### Target elastic constant C11 within a group of crystals of space group I-4m2 that contain sulfur

Among 9 crystals of space group I-4m2 that contain sulfur, which one has an elastic constant C11 of 72.3 GPa, within 2.0 GPa? PET-MAD-S 1.6 calculations in UPET 0.3.1 are run for one candidate at a time. Mean nearest-neighbour distance for each candidate, from earlier calculations:

| candidate | mean nearest-neighbour distance (Å) |
|---|---|
| Ga2CuPS2 | 2.31 |
| ZnCd2S3 | 2.45 |
| Hg3SeS2 | 2.59 |
| Zn5TeSe2S2 | 2.42 |
| Mg3SeS2 | 2.48 |
| Zn3Cd2SeS4 | 2.42 |
| Ga2CuSbS2 | 2.39 |
| Ga2CuAsS2 | 2.34 |
| MgHg4S5 | 2.53 |

For crystals of space group I-4m2 that contain sulfur, earlier results indicate that the elastic constant C11 is mostly lower where the mean nearest-neighbour distance is larger. The search uses this to decide which candidate to try.

The first candidate is Ga2CuPS2. Its elastic constant C11 is 138.8 GPa. Too high. Next is a crystal with a larger mean nearest-neighbour distance, MgHg4S5 at 2.53 Å. Result: 78.7 GPa. Above the target. A larger mean nearest-neighbour distance is needed, so Hg3SeS2 comes next, with 2.59 Å. Its result is 73.4 GPa. That matches 72.3 GPa. Search done after three runs.